# Electron affinity across films that contain arsenic: a screening study

This search covers 12 films that contain arsenic, and the aim is an electron affinity of 4.93 eV within 0.05 eV. Candidates are calculated one by one with r2SCAN+rVV10 in VASP 6.6.1. Structures used here come from an earlier relaxation with PBEsol.

The table below lists the band gap for each candidate, taken from earlier calculations.

\begin{tabular}{lrrr}
\hline
candidate & crystal structure & film & band gap (eV) \\
\hline
Ga2In2AsP2N(11-20) & – & 8 Å, N at the surface & 1.30 \\
GaInAsP(11-20) & – & 8 Å, As at the surface & 1.69 \\
AlGaInAs3(11-20) & P3m1 & 6.2 Å & 0.55 \\
BaZnAsF(100) & P4/nmm & 8.4 Å & 1.34 \\
AlGa4As4P(100) & I-4m2 & 8.0 Å & 1.27 \\
CoAs2(010) & P2\_1/c & 11.6 Å & 0.21 \\
Al3InBi3As(010) & Cm & 4.4 Å & 1.46 \\
AlIn2Sb2As(11-20) & P3m1 & 6.6 Å & 0.42 \\
GaAs(110) & – & 10 Å, As at the surface & 1.01 \\
InAs(110) & – & 9 Å, As at the surface & 1.16 \\
Ga2AsN(11-20) & P3m1 & 7.1 Å & 0.83 \\
Al5As3P2(100) & I-4m2 & 7.9 Å & 1.45 \\
\hline
\end{tabular}

Guiding the choice is a trend seen in earlier results for films that contain arsenic, where a larger band gap mostly goes with a smaller electron affinity. For AlIn2Sb2As(11-20), the first candidate, the electron affinity comes out as 4.64 eV. The value lies below the target, so the search turns to a smaller band gap and takes CoAs2(010), at 0.21 eV. This gives 4.96 eV. Here the search stops, since this crystal meets the target within the tolerance.